# The biaxial strain in the (11-20) plane at which AlSb (wurtzite) reaches a target density

The aim is to find the biaxial strain in the (11-20) plane that gives AlSb (wurtzite) a density of 4.060 g/cm³, to within 0.004 g/cm³. We run calculations with SevenNet-l3i5 in SevenNet 0.13.0 to find it. Only the following settings are possible for the runs: -1, -0.5, 0, +0.5 and +1 %.

The first result, at 0 %, is 4.080 g/cm³. The result was too high, so the setting had to change. From physics, stretching a crystal usually lowers its density. This points to +1 %, which gave 4.038 g/cm³. A linear estimate from the last two runs gives about +0.48 %. The closest setting we have is +0.5 %. The run there gives 4.059 g/cm³. That is close enough to the target of 4.060 g/cm³. The search stops here.